### Data on crystals of three elements: selection by band gap

A crystal with a band gap of 4.9 eV, to within 0.1 eV, is to be found among 13 crystals of three elements. Each candidate is calculated in turn with PBEsol in VASP. The volume per atom of each candidate, known from earlier calculations, is listed in the following table.

```
candidate  structure  volume per atom (Å³)
ZnCd7S8         P3m1                 24.13
KZr4As3         R-3m                 25.07
Ga2InAs3      Cmc2_1                 24.38
H8C2O             P1                  8.87
YFeS2           I222                 21.69
AlIn7N8         P3m1                 14.76
Ga3InN4           Cm                 12.32
In3HSe         Pm-3m                 21.71
Ga2AsN          P3m1                 16.69
Al3Ga5N8          Cm                 11.01
K8Pt4H            Pm                 33.28
GaAlN2            Cm                 10.92
Ga3InP4           Cm                 21.36
```

In the earlier results for crystals of three elements, the band gap was mostly smaller for crystals whose volume per atom is larger. This trend guided the order in which candidates were examined.

First, KZr4As3 is calculated, giving a band gap of 0.0 eV. With the result too low, GaAlN2 is taken next, as its volume per atom of 10.92 Å³ is smaller. It gives 2.9 eV. A crystal with a smaller volume per atom is required, as the last value is too low. H8C2O, whose volume per atom is 8.87 Å³, yields 4.9 eV. The target of 4.9 eV is matched within the tolerance by this crystal, and the search was closed after three runs.